Finding a crystal with a given band gap among crystals of 5 elements

Which of 10 crystals of 5 elements has a band gap of 2.125 eV, within 0.090 eV? The band gap is calculated for one candidate at a time with LDA in GPAW.

The following table gives the mean nearest-neighbour distance of the candidates, taken from earlier calculations.

\begin{tabular}{lr}
\hline
candidate & mean nearest-neighbour distance (Å) \\
\hline
BaSrNbAlO6 (F-43m) & 2.094 \\
TaReWAsP2 (Cm) & 2.450 \\
NaZnCO3F (P-6m2) & 1.602 \\
Zn8Cd2Te3Se4S3 (Pm) & 2.401 \\
Zn3Al3As2PS3 (Cm) & 2.321 \\
Al3Ga2SbAs2P2 (Cm) & 2.403 \\
Al2In10Sb10AsP (P1) & 2.663 \\
GeSn2PbSe2S2 (P4/mmm) & 2.781 \\
LaTiAlSnO6 (F-43m) & 2.046 \\
Ti2MnAl2FePd2 (P-4m2) & 2.565 \\
\hline
\end{tabular}

For crystals of 5 elements, earlier results give a useful rule: when the mean nearest-neighbour distance is larger, the band gap is mostly smaller. The choice below follows this rule.

First, Zn8Cd2Te3Se4S3 is calculated. The result is a band gap of 0.577 eV. The result is below the target. The next choice is a crystal with a smaller mean nearest-neighbour distance: LaTiAlSnO6, at 2.046 Å. It gives 1.941 eV. Too low. Following the rule of thumb, we pick NaZnCO3F, with a smaller mean nearest-neighbour distance of 1.602 Å. The result is 2.158 eV. This result is within the tolerance, so this is the crystal being sought.